The question addressed by these PET-MAD-S 1.6 calculations in UPET is at which strain along [1-100] under uniaxial stress the mean nearest-neighbour distance of Cs3Bi2Br9 (P-3m1) equals 3.0566 Å, within a tolerance of 0.0006 Å. Runs can be performed at 0, +1.5, +3 and +4.5 %, and at no settings in between.

Starting from 0 %, the first result is 3.0613 Å. The opening run sat at one end of the available settings, and the value it produced was too high. The remaining candidates all lie on one side, so +1.5 % comes next. Its result is 3.0563 Å. The value is close enough to the target, and the search ends after two runs.